Among 9 crystals that contain tungsten, the one with a minimum direct gap of 0.605 eV, within 0.040 eV, was sought. The minimum direct gap was calculated for one candidate at a time at the PBE level with PySCF. The atomic positions and cell parameters had been optimized with rev-vdW-DF2 before these calculations were performed. The following table gives the known mean atomic mass for each candidate.

```
candidate  structure  mean atomic mass (u)
WMoS4          P-3m1                    68
WMoSe4         P-3m1                    99
NbReW2Se8       Pmm2                   107
NbReW2S8        Pmm2                    75
WMoTe2Se2      P-6m2                   115
WSe2             R3m                   114
WMoTe4         P-3m1                   132
WMoS4          P-6m2                    68
NbReW2Te8       Pmm2                   139
```

The choice of the next candidate was based on earlier results for crystals that contain tungsten, according to which a higher mean atomic mass is mostly accompanied by a smaller minimum direct gap.

1. A value of 1.640 eV was obtained for the first candidate, WSe2.
2. As the value was too high, NbReW2Te8 was taken next because of its higher mean atomic mass of 139 u. A value of 0.617 eV was obtained.

Agreement within the tolerance was thereby obtained, and the search among the crystals was ended after two runs.